**A hunt through yttrium-doped crystals for a target change in volume per atom**

Among 15 yttrium-doped crystals, we calculate the change in volume per atom of one candidate at a time with PET-OMat-S in UPET, looking for one within 0.200 % of 4.371 %. We can start from earlier results, which give the following values of distance to the site's neighbours for the candidates.

| candidate | crystal structure | defect | mean distance to neighbours (Å) |
|---|---|---|---|
| CaCdF4 | P4/mmm | Y-doped, cell of 24 atoms | 2.29 |
| ScAlO3 | Pnma | Y-doped, cell of 40 atoms | 2.37 |
| SrPt2 | cubic Laves | Y-doped, cell of 24 atoms | 3.26 |
| La5Sb3 | P6_3/mcm | Y-doped, cell of 32 atoms | 3.34 |
| Li6Hf2O7 | C2/c | Y-doped, cell of 30 atoms | 2.25 |
| CaSi | Cmcm | Y-doped, cell of 32 atoms | 3.45 |
| ScHf3 | P6_3/mmc | Y-doped, cell of 24 atoms | 3.22 |
| ZrHfO4 | Cmmm | Y-doped, cell of 24 atoms | 2.24 |
| MgZn3Cd2O6 | R3 | Y-doped, cell of 24 atoms | 2.18 |
| CaF2 | fluorite | Y-doped, cell of 24 atoms | 2.33 |
| Sc2GaIn3N6 | P4mm | Y-doped, cell of 48 atoms | 2.38 |
| BaMn2As2 | I4/mmm | Y-doped, cell of 25 atoms | 3.60 |
| ZrHf2SnO8 | Pmmm | Y-doped, cell of 24 atoms | 2.23 |
| Sc2O3 | C2/m | Y-doped, cell of 45 atoms | 2.27 |
| IrO2 | P4_2/mnm | Y-doped, cell of 24 atoms | 2.17 |

Past results for yttrium-doped crystals point the way, since a larger distance to the site's neighbours in these crystals has mostly come with a smaller change in volume per atom. Y-doped Li6Hf2O7 goes first, and its change in volume per atom comes out at 2.789 %. That is too low, so the next pick has a smaller distance to the site's neighbours: Y-doped IrO2, at 2.17 Å. It gives 4.254 %. This is the crystal we were looking for.